The question was which of 10 germanium-doped crystals that contain nitrogen would reach a substitution energy of -1.9 eV, to within 0.2 eV. To answer it, the substitution energy was calculated for one candidate after another with PBEsol, using the unnamed plane-wave code.

Before the search, the change in volume per atom of each candidate was collected from earlier calculations:

```
candidate     crystal structure                                                                defect  change in volume (%)
NaNO3                      R-3c                                            Ge-doped, cell of 30 atoms                  4.53
InB2N3                     P3m1                                            Ge-doped, cell of 48 atoms                 -1.39
Sc2Al2InN5                  R3m                                            Ge-doped, cell of 40 atoms                 -1.30
Mg2InPN4                 Pmn2_1                                            Ge-doped, cell of 64 atoms                 -0.55
Al4PN3                     P3m1                                            Ge-doped, cell of 32 atoms                 -0.12
AlN                    wurtzite  Ge-doped, +2.4% biaxial strain in the (0001) plane, cell of 72 atoms                  0.44
Sc4Al2GaInN8               P2/m                                            Ge-doped, cell of 32 atoms                  1.25
GaAlN2                     P3m1                                            Ge-doped, cell of 48 atoms                  3.46
Ti2GaN                 P6_3/mmc                                            Ge-doped, cell of 32 atoms                 -0.25
Sc3InN                    Pm-3m                                            Ge-doped, cell of 35 atoms                 -1.04
```

For germanium-doped crystals that contain nitrogen, earlier results had shown that a larger change in volume per atom mostly went with a higher substitution energy. The next candidate was chosen with this in mind.

1. The first calculation was for Ge-doped GaAlN2, and the result was 6.3 eV.
2. Since the result was above the target, I moved to a smaller change in volume per atom and took Ge-doped InB2N3 (-1.39 %). This gave -2.0 eV.

This crystal was therefore the one sought, found after two runs.